### Searching sheets that contain tin for a target minimum direct gap

Search over 11 sheets that contain tin. Target minimum direct gap: 2.0 eV within 0.1 eV. Each candidate is a separate LDA calculation in CP2K 2026.2.

For each candidate, the mean nearest-neighbour distance is already known from earlier calculations. The values are:

| candidate | form | mean nearest-neighbour distance (Å) |
|---|---|---|
| Sn4SeS3 | single layer | 2.6051 |
| SnO2 | 3 layers | 2.0805 |
| GeSn3Se8 | single layer | 2.6096 |
| SnPbO2 | 4 layers | 2.2331 |
| Sn2SeS3 | 2 layers | 2.5759 |
| ScSnSbSe4 | single layer | 2.7549 |
| TiSn2S6 | 2 layers | 2.4656 |
| SnBiSbTe4 | 2 layers | 3.0508 |
| SnSeS | 4 layers | 2.6122 |
| Sn2Se3S | single layer | 2.6334 |
| ZrTiSn2Se8 | single layer | 2.5788 |

Guide for this search: among sheets that contain tin, those with a larger mean nearest-neighbour distance mostly have a smaller minimum direct gap. This comes from earlier results.

1. First: Sn2SeS3. Result: 1.1 eV.
2. The value is too low, so the search moves to a smaller mean nearest-neighbour distance. SnO2 has 2.0805 Å, and its result is 2.0 eV.

The target was 2.0 eV. This crystal meets it. No further candidates are needed.